## Selecting among crystals of space group P1 by effective hole mass

This section searches 10 crystals of space group P1 for an effective hole mass of 3.93 mₑ, with a tolerance of 0.10 mₑ. The calculations use r2SCAN+rVV10 in the unnamed code and proceed candidate by candidate. The band gap of each candidate has been calculated before. The table that follows reports these results.

```
candidate    band gap (eV)
Zn2HgS3                1.1
ScAlGa2O6              3.8
W3Te4S2                1.0
Sc3AlGa4O12            3.8
Zn2HgTe3               0.5
ScAl3Ga4O12            3.9
W3Te2S4                1.0
Ge2SeS                 1.2
Zn2HgSe3               0.6
Y2TaNbO8               3.2
```

For crystals of space group P1, previous results link the two properties. A larger band gap usually comes with a larger effective hole mass. This guides the choice.

The search starts with W3Te4S2. The result is 1.11 mₑ. The next candidate, ScAlGa2O6, has a larger band gap of 3.8 eV, since the last result was too low. It gives 3.99 mₑ. This value is close enough to the target of 3.93 mₑ. The search among the crystals ends here.